We are looking among 17 films with (10-11) faces for one with a surface energy of 1.77 J/m², give or take 0.07 J/m². Each candidate is calculated separately with EAM in LAMMPS. Earlier calculations provide the mean nearest-neighbour distance for every candidate, listed in the following table.

```
candidate	crystal structure	film	mean nearest-neighbour distance (Å)
Fe3Ni2(10-11)	R-3m	9.9 Å	2.412
Zr(10-11)	hcp	12.1 Å	3.156
Ag2Au(10-11)	CdI2 type	4.8 Å	2.778
Ni(10-11)	hcp	7.5 Å	2.451
FeNi(10-11)	R-3m	8.5 Å	2.482
Ag3Au2(10-11)	R-3m	9.9 Å	2.775
FeNi2Pt2(10-11)	R-3m	6.9 Å	2.474
Cu3Pd2(10-11)	R-3m	7.0 Å	2.536
Ag6Au7(10-11)	R-3m	4.6 Å	2.698
AgAu(10-11)	R-3m	5.0 Å	2.731
Re(10-11)	P6_3/mmc	8.7 Å	2.706
Ag2Pd7(10-11)	P-31m	10.6 Å	2.701
MgAl2(10-11)	P-3m1	10.1 Å	2.882
AlAu4(10-11)	R-3m	7.7 Å	2.750
Al(10-11)	P6_3/mmc	7.8 Å	2.794
Cu4Au(10-11)	R-3m	6.9 Å	2.508
Ru(10-11)	hcp	8.2 Å	2.643
```

We can use what is known for films with (10-11) faces. In earlier results, those with a larger mean nearest-neighbour distance mostly had a lower surface energy, so that is how we pick. First up is Cu4Au(10-11), which gives 1.43 J/m². Too low. We move to a smaller mean nearest-neighbour distance and take Fe3Ni2(10-11), with 2.412 Å, which gives 1.95 J/m². The linear estimate from the last two results is a mean nearest-neighbour distance of about 2.445 Å. Of those left, Ni(10-11) is nearest at 2.451 Å: 1.76 J/m². The search stops with this crystal, since it is the one we were looking for.